Let's find the biaxial strain in its plane at which the minimum direct gap of WMoO6 (single layer) hits 1.34 eV, within 0.01 eV. We use VASP 6.6.1 with PBEsol+U for each run. The crystal structures were relaxed beforehand with PBE, and these calculations start from those structures. The list of possible settings is short: -1.5, -0.75, 0, +0.75 and +1.5 %. Nothing outside that list can be run.

The first run is at 0 %, and it gives 1.30 eV. That is too low, and from one run we can't tell which way to go. So we try -0.75 % as well, which gives 1.34 eV. That is within the tolerance, and the search stops after two runs.